The transverse speed of sound across crystals that contain zirconium: looking for a given value

This section searches 15 crystals that contain zirconium for one with a transverse speed of sound of 5.073 km/s. A deviation of 0.100 km/s is allowed. Each candidate is calculated separately with PET-MAD-S 1.6 in UPET.

Earlier calculations provide the volume per atom of all candidates. These values are listed below.

| candidate | volume per atom (Å³) |
|---|---|
| ZrPtGe2 (Pmn2_1) | 17.99 |
| MgZrAlIr (F-43m) | 16.77 |
| Zr3HfSi8 (P-1) | 16.57 |
| ZrTaNb4N6 (Cm) | 11.15 |
| Zr4SiGe7 (Cm) | 18.16 |
| ZrHfTiN3 (P2_1/m) | 11.13 |
| Zr2Hf2CN3 (R-3m) | 12.13 |
| Zr3HfSi4C8 (Cm) | 12.75 |
| Zr2SnN4 (Imma) | 13.44 |
| ZrTaSi2 (Cmmm) | 16.98 |
| ZrO2 (fluorite) | 10.94 |
| Zr2HfW3N6 (P3) | 11.68 |
| ZrTi2MoC4 (P2/m) | 10.88 |
| ZrMoCN (R3m) | 11.33 |
| ScZr5VTe2 (Amm2) | 21.69 |

The choice of candidate follows earlier results. For crystals that contain zirconium, the transverse speed of sound mostly falls as the volume per atom rises.

I started with ZrMoCN. The calculation gives 3.927 km/s. Since the value is too low, the search moves to a smaller volume per atom. The next candidate is ZrTi2MoC4, with 10.88 Å³. It gives 5.040 km/s. This crystal meets the target. No further candidates need to be checked.